To find out at which pressure the mean nearest-neighbour distance of SiGeSn2 (R3m) equals 2.5214 Å to within 0.0010 Å, a series of PBEsol calculations was run in CP2K 2026.2. Only the settings 0, 0.5, 1 and 1.5 GPa were available for the runs.

Starting at 0.5 GPa, the calculation returns 2.5357 Å.

It is known that pressure usually brings the atoms closer together. As the current value was too high, this pointed towards 1.5 GPa, and that run returned 2.5219 Å. This value is sufficiently close to the target, and so no further runs were needed.